The question is which of 13 crystals of three elements has an electronic permittivity of 5.96, within 0.20. I calculated the electronic permittivity with PBEsol in Quantum ESPRESSO, one candidate at a time. The structures themselves come from an earlier relaxation with PBE, not with the method used here.

From earlier calculations we already know the minimum direct gap of every candidate:

```json
[
  {"candidate": "Rb3BrCl2 (P-3m1)", "minimum direct gap (eV)": 4.374},
  {"candidate": "KBrO3 (R3m)", "minimum direct gap (eV)": 3.838},
  {"candidate": "Li2HfF6 (P-31m)", "minimum direct gap (eV)": 7.737},
  {"candidate": "SrTiO3 (Amm2)", "minimum direct gap (eV)": 2.489},
  {"candidate": "CaTiO3 (Amm2)", "minimum direct gap (eV)": 2.946},
  {"candidate": "SrSnO3 (cubic perovskite)", "minimum direct gap (eV)": 1.688},
  {"candidate": "BaBrCl (P4/nmm)", "minimum direct gap (eV)": 4.282},
  {"candidate": "TiSiO4 (F-43m)", "minimum direct gap (eV)": 4.264},
  {"candidate": "HfSnO4 (P-4m2)", "minimum direct gap (eV)": 1.814},
  {"candidate": "K2CO3 (P6_3/mmc)", "minimum direct gap (eV)": 3.240},
  {"candidate": "NaHO (Cmcm)", "minimum direct gap (eV)": 2.757},
  {"candidate": "ScInN2 (P3m1)", "minimum direct gap (eV)": 1.339},
  {"candidate": "Sc2InN3 (P-3m1)", "minimum direct gap (eV)": 2.059}
]
```

Looking at earlier results for crystals of three elements, those with a larger minimum direct gap tend to have a lower electronic permittivity. I used that to pick candidates.

KBrO3 comes first, at 2.75. Too low. Moving to a smaller minimum direct gap, the next candidate is ScInN2 (1.339 eV), which gives 7.04. A straight-line fit to the last two points suggests a minimum direct gap of about 1.968 eV. That makes Sc2InN3 (2.059 eV) the best remaining pick, and it comes out at 9.67. Sc2InN3 went in the opposite direction to what the minimum direct gap suggested, so the minimum direct gap is only a rough guide. Since the result is above the target, I picked a crystal with a larger minimum direct gap, K2CO3 with 3.240 eV, and got 2.28. Drawing a straight line through the previous two points, the target should be near a minimum direct gap of 2.652 eV. The nearest remaining candidate is NaHO, at 2.757 eV, which gives 2.38. Too low means going to a smaller minimum direct gap. For SrTiO3 (minimum direct gap 2.489 eV) the result is 5.95. It's within the tolerance, so this is the one. Total: six runs.